### Finding the share of Ni replaced by Co that gives Ni4Si3Ge (Pm) the wanted longitudinal speed of sound

This search concerns Ni4Si3Ge (Pm). We want the share of Ni replaced by Co at which its longitudinal speed of sound is 6.221 km/s, within 0.020 km/s. All runs use PET-OMat-S in UPET 0.3.1. Only the settings 25, 50, 75 and 100 % can be used for the runs.

Run 1 is at 75 %. We get 6.447 km/s. The value is too high. We do not yet know the direction. A second run at 25 % gives 6.208 km/s. This is within the tolerance, so the search ends.